Finding the biaxial strain in the (001) plane that gives BaTi2PbO6 (Amm2) a chosen in-plane stress

For BaTi2PbO6 (Amm2), the question is which biaxial strain in the (001) plane brings the in-plane stress to -3.53 GPa within 0.50 GPa. Calculations with PBE in SIESTA were used to find out. For this part of the report, the only settings that could be modelled were -1.5, -0.75, +0.75 and +1.5 %.

I started at -0.75 %, which gives -2.40 GPa. It is known that more stretching needs more tensile stress. As the result up to this point was too high, this pointed towards -1.5 %, which gave -4.99 GPa. The search found no setting within the tolerance. The results for -1.5 % and -0.75 %, which are neighbours, lie on either side of the target of -3.53 GPa. Of these, -0.75 % is closer, with -2.40 GPa. By linear interpolation, the target would be reached at about -1.08 %.